Goal: find the thickness of a film with (11-20) faces at which HfNbCN (R3m) has a work function of 3.694 eV (±0.020 eV). All runs used PBE in VASP 6.6.1. Runs are only available at 4.8, 6.4, 8 and 9.6 Å.

The first run, at 8 Å, gives 3.439 eV.

That falls short, and the direction isn't clear from one run. At 6.4 Å I get 3.599 eV.

Right direction, but not far enough, so next is 4.8 Å: 3.691 eV.

That is within the tolerance, so the search stops here.